### Finding the pressure that gives NiRuSi4 (R-3m) a chosen volume per atom

Using PBEsol in VASP 6.6.1, we look for the pressure that brings the volume per atom of NiRuSi4 (R-3m) to 13.66 Å³, within 0.03 Å³. The set of possible runs is fixed: 0, 3, 6 and 9 GPa.

At 0 GPa, the first value obtained is 13.90 Å³. So far the result is too high, and we know that pressure lowers the volume per atom. That points to 6 GPa as the next setting. It gives 13.44 Å³. On a straight line through the two most recent points, the target would be met at about 3.1 GPa. The closest available setting, 3 GPa, gives 13.66 Å³. The result lies within the tolerance, which ends the search after three runs.